**Adjusting pressure to set the density of GaNi2Cu2Ag3 (Pmmm)**

The aim is to find the pressure at which the density of GaNi2Cu2Ag3 (Pmmm) equals 10.508 g/cm³ to within 0.030 g/cm³. Calculations were performed with PBEsol in SIESTA 5.4.2. Within this data set, the setting takes the values 0, 3, 6, 9 and 12 GPa only.

The first run, at 0 GPa, gives 9.816 g/cm³.

The value obtained so far is too low, and pressure raises the density. The search therefore moved to 6 GPa, where the result is 10.165 g/cm³.

A straight line through the last two runs reaches the target at about 11.9 GPa. The nearest available setting is 12 GPa, which gives 10.494 g/cm³.

This is within the tolerance, and the search ends after three runs.